Which of 10 crystals of space group I-42m has a band gap of 4.101 eV, within 0.200 eV? The band gap is calculated for one candidate at a time with PBE in the unnamed plane-wave code.

The following table gives the volume per atom of the candidates. The values come from earlier calculations.

```
candidate	volume per atom (Å³)
ZnBe3O4	8.1
AlGaAg2Se4	25.5
HfSn3S8	22.2
CdCu2GeSe4	23.9
MgZn3O4	12.3
Cu2HgSnS4	22.0
CdAg2GeSe4	27.3
Zr3HfO8	11.5
CdAu2GeSe4	27.0
ZrHf2SnO8	11.6
```

Among crystals of space group I-42m, a larger volume per atom has in earlier results mostly gone together with a smaller band gap. The search draws on this tendency. The search starts with HfSn3S8. The result is 0.000 eV. Too low a result points to a crystal with a smaller volume per atom. The choice is ZnBe3O4, with 8.1 Å³. It yields 4.311 eV. This is too high, so a crystal with a larger volume per atom comes next. It is Zr3HfO8, with a volume per atom of 11.5 Å³, and it gives 4.157 eV. The result falls within the tolerance around the target. This crystal is therefore the one looked for, found after three runs.